What we set out to find was the pressure that brought the lattice parameter a of Na2YAuCl6 (Fm-3m) to 10.282 Å within 0.030 Å, using PBE calculations in ABINIT 10.8.3. Only the settings 0, 2, 4 and 6 GPa are admissible for the calculations.

We started at 0 GPa and got 10.656 Å. Since pressure usually shortens the lattice parameters, and our value was too high, we went to 4 GPa next. It came out at 10.276 Å. This was close enough to 10.282 Å, so no further runs were needed.